Locating a desired elastic constant C33 among crystals of space group I4/mmm

We sought, among 9 crystals of space group I4/mmm, one with an elastic constant C33 of 369 GPa, within 10 GPa. The elastic constant C33 was calculated for one candidate at a time, using MACE-MPA-0 in MACE 0.3.16. As a starting point, the following table gives the mean nearest-neighbour distance of each candidate from earlier calculations.

| candidate | mean nearest-neighbour distance (Å) |
|---|---|
| WAs2 | 2.694 |
| Ni2Pd | 2.523 |
| Sc2AlN3 | 2.127 |
| Al3Fe2 | 2.436 |
| Ta3NbRu4 | 2.727 |
| Y2Al5In | 3.061 |
| K5Sr2Sb3 | 3.546 |
| NbP2 | 2.664 |
| Rb5Sr2As3 | 3.474 |

In earlier results for crystals of space group I4/mmm, those with a larger mean nearest-neighbour distance were mostly found to have a lower elastic constant C33, and the candidates were selected accordingly.

1. The first candidate, NbP2, gives an elastic constant C33 of 407 GPa.
2. With the value above the target, we turned to Ta3NbRu4, whose mean nearest-neighbour distance is larger at 2.727 Å, giving 371 GPa.

Since its value matches the target of 369 GPa within the tolerance, this crystal is the one that was looked for.